We wish to determine the strain along [11-20] under uniaxial stress for which Ge2Sb2Te5 (P-3m1) has a transverse strain of -0.285 %, allowing a tolerance of 0.050 %. Each trial is a calculation with r2SCAN+rVV10, carried out in the unnamed plane-wave code. The admissible settings for a run are -1.5, -0.75, +0.75 and +1.5 %. No other values can be treated.

The first run, at -0.75 %, gives 0.277 %.

Because a crystal that is stretched in one direction usually shrinks across it, a result that is too high tells us on which side of the current setting to look. The next run uses +0.75 % and yields -0.264 %. This value is close enough to -0.285 %, and the search is complete after two runs.